**Biaxial strain in the (001) plane as a control on the in-plane stress of Sr2HfTiO6 (Pmm2)**

Using r2SCAN in VASP 6.6.1, we look for the biaxial strain in the (001) plane that brings the in-plane stress of Sr2HfTiO6 (Pmm2) to −6.0 GPa, within 1.0 GPa. We treat the settings as a discrete list: -3, -1.5, +1.5 and +3 %. A run at any value outside this list is not possible.

At +1.5 %, our first run yields 5.4 GPa. The value so far is too high. Since more stretching needs more tensile stress, we move to −1.5 %, which gives −5.7 GPa. We are now within the tolerance, so no further run is needed. The search takes two runs in total.